Which of 11 crystals that contain bromine has an effective electron mass of 0.669 mₑ, within 0.020 mₑ? We calculate the effective electron mass one candidate at a time with r2SCAN in the unnamed code.

From earlier calculations, the candidates have the following values of minimum direct gap.

```
candidate            minimum direct gap (eV)
Cs3Bi2Br9 (P-3m1)                       2.88
WPb3BrClO5 (Cmcm)                       2.99
Mg2BrCl3 (P-6m2)                        3.58
Li5BrCl4 (I4/mmm)                       6.79
Cs2Ba2Br3Cl3 (Pmm2)                     4.85
CuAgBr2 (P3m1)                          0.74
Ag3Br2Cl (P-3m1)                        1.59
CsBa2AsBr2 (P-6m2)                      1.36
K3Na2Br5 (I4/mmm)                       4.80
CsRbPb2Br6 (Pmn2_1)                     3.36
CuBr (zinc blende)                      0.90
```

For crystals that contain bromine, earlier results suggest that the effective electron mass is mostly larger where the minimum direct gap is larger, and the search follows this trend.

Ag3Br2Cl comes first, and its effective electron mass is 0.238 mₑ.

Since the value falls short, we try CsRbPb2Br6, whose minimum direct gap is larger at 3.36 eV. It gives 0.670 mₑ.

That matches the target of 0.669 mₑ, so this is the crystal sought.